Which of 12 crystals of space group P2/m that contain sulfur has a lattice parameter b of 3.53 Å, within 0.03 Å? We calculate the lattice parameter b for one candidate at a time, with MACE-MPA-0 in MACE 0.3.16.

The table gives the known mean atomic mass of each candidate.

\begin{tabular}{lr}
\hline
candidate & mean atomic mass (u) \\
\hline
Pb8TeSe6S & 143.19 \\
La4S3O3 & 69.98 \\
Pb4TeSeSO & 135.43 \\
AlCdS2Cl & 47.79 \\
Sn4Te2SeS & 105.13 \\
Cr2CuS4 & 42.25 \\
ScCdS2Cl & 51.39 \\
MgPb7S8 & 108.20 \\
Ge2Sn4Se3S3 & 79.43 \\
Cd2Sn4Se3S3 & 86.06 \\
Pb8SeS7 & 122.56 \\
Ge4Te2SeS & 82.09 \\
\hline
\end{tabular}

Among crystals of space group P2/m that contain sulfur, a higher mean atomic mass mostly goes with a larger lattice parameter b, as earlier results show. This guides our next pick.

Cd2Sn4Se3S3 goes first. It gives 4.14 Å. The result lies above the target. The next candidate needs a lower mean atomic mass. We take Cr2CuS4 (42.25 u) and get 3.52 Å. So this crystal is the one we want. The search ends.